### Finding the strain along [010] under uniaxial stress that gives MgSiN2 (Pna2_1) a chosen volume per atom

This search looks for the strain along [010] under uniaxial stress that gives MgSiN2 (Pna2_1) a volume per atom of 10.90 Å³, to within 0.01 Å³. Each run is a PET-OMat-S calculation in UPET. Runs can be made at -1.2, 0, +1.2 and +2.4 % only.

The first run, at 0 %, gives 10.85 Å³. The last result was too low. In general, stretching a crystal usually gives it more volume. This led to +1.2 % as the next setting, with a result of 10.90 Å³. This is within the tolerance, and the search ended.